### Finding the biaxial strain in the (0001) plane that gives TaNb2N3 (P-6m2) a chosen mean nearest-neighbour distance

The question was at which biaxial strain in the (0001) plane the mean nearest-neighbour distance of TaNb2N3 (P-6m2) reached 2.2407 Å, within 0.0020 Å. We answered it with PET-OMat-S calculations in UPET 0.3.1. We could run the calculations at 0, +0.75, +1.5 and +2.25 % and at no other settings.

We started at 0 %. The result was 2.2367 Å.

Stretching a crystal usually moves its atoms apart. The value so far was too low, so this fixed the side to search. We ran +1.5 % and obtained 2.2515 Å.

We drew a straight line through the last two results. It hit the target near +0.41 %. We ran the closest setting, +0.75 %, and got 2.2442 Å.

The search ended without a match. 0 % and +0.75 % sat next to each other, and the target of 2.2407 Å lay between their results. Both missed the tolerance. +0.75 % was closer and gave 2.2442 Å. Straight-line interpolation placed the target near +0.40 %.

The table shows each run in turn, from the first to the last.

```
strain (%)  mean nearest-neighbour distance (Å)
0                                        2.2367
1.5                                      2.2515
0.75                                     2.2442
```